This search seeks the share of N replaced by O for which TaWN2 (Pmm2) has a lattice parameter a of 2.852 Å, with a tolerance of 0.002 Å. Each run is a PET-MAD-S 1.6 calculation performed in UPET 0.3.1. Calculations are available only at the following settings: 0, 6.25, 12.5 and 25 %.

The initial setting is 6.25 %. This gives 2.860 Å.

As the result exceeds the target and its dependence on the setting is not yet known, a second point is taken at 25 %, which gives 2.899 Å.

Drawing a straight line through the two most recent points, one expects the target at roughly 2.4 %. The run at 0 %, the nearest available setting, gives 2.853 Å.

This is within the tolerance around the target, and no further runs are needed. The search required three runs in total.